# Band gap across crystals that contain phosphorus: search for a target value

Which of 14 crystals that contain phosphorus has a band gap of 1.24 eV, within 0.10 eV? The band gap is calculated with r2SCAN in GPAW 26.7.0, one candidate at a time. Structures used here were relaxed beforehand with PBEsol. The table below lists the mean atomic mass of each candidate, which is already known.

```
candidate	structure	mean atomic mass (u)
Al2Ga2AsP3	Pm	45
Nb2AsP	Imm2	73
ScP	rock salt	38
Ga3SbAsP	Pm	73
LiZnPS4	I-4	33
AlGa3SbAs2P	Pm	67
KInP2O7	C2	30
GaInAsP	R3m	73
Cd2Ge2Bi3P	C2	128
AlGa2InP4	Amm2	51
Al2In3As3P2	Cm	69
AlTlAsP	P3m1	84
Ga4Sb3P	Cm	84
Al3BAs2P2	Pmm2	38
```

Guiding the choice is a trend from earlier results for crystals that contain phosphorus: those with a higher mean atomic mass mostly have a smaller band gap.

For Cd2Ge2Bi3P, the first candidate, the band gap is 0.00 eV. With the value too low, AlTlAsP is tried next for its lower mean atomic mass of 84 u. Result: 0.19 eV. Below target, so the search moves to a lower mean atomic mass: AlGa3SbAs2P at 67 u gives 0.80 eV. From the last two results, a straight line points to a mean atomic mass near 55 u. Running AlGa2InP4, at 51 u, gives 1.49 eV. No untried candidate has a mean atomic mass between 51 u and 67 u, which is where the results so far and the search rule place the wanted crystal. The search therefore stops here. Of all results, the one for AlGa2InP4 came closest, with 1.49 eV.